### Adjusting the pressure to obtain a chosen minimum direct gap for Li3Sb (Fm-3m)

This study searches for the pressure that brings the minimum direct gap of Li3Sb (Fm-3m) to 2.930 eV, to within 0.003 eV, using PBEsol calculations in GPAW 26.7.0. Runs can be performed at 0, 3, 6 and 9 GPa, and at no settings in between.

A first calculation at 0 GPa returns 2.393 eV. The opening run sat at one end of the available settings, and the value it produced was too low. The remaining candidates all lie on one side, so 3 GPa comes next. Its result is 2.894 eV. The direction was correct, but the step fell short. Continuing to 6 GPa gives 2.920 eV. The result moved toward the target without reaching it, and we continue to 9 GPa, which yields 2.928 eV. Since this falls within the tolerance, the search is finished.